## The strain along [100] under uniaxial stress at which Ti2Pt2SiGe (P-4m2) reaches the wanted volume per atom

For Ti2Pt2SiGe (P-4m2), we want a volume per atom of 16.858 Å³ (within 0.010 Å³) and ask which strain along [100] under uniaxial stress gives it. Calculations with PET-OMAD-S in UPET were used to find out. Our choice was restricted to the settings we could actually run, which were -3.6, -2.4, -1.2 and 0 %.

At 0 %, the result is 16.931 Å³. Since stretching a crystal usually gives it more volume and our value was too high, it made sense to try -1.2 % next. That run gave 16.861 Å³. That lies within the tolerance of the target, so no more runs are needed.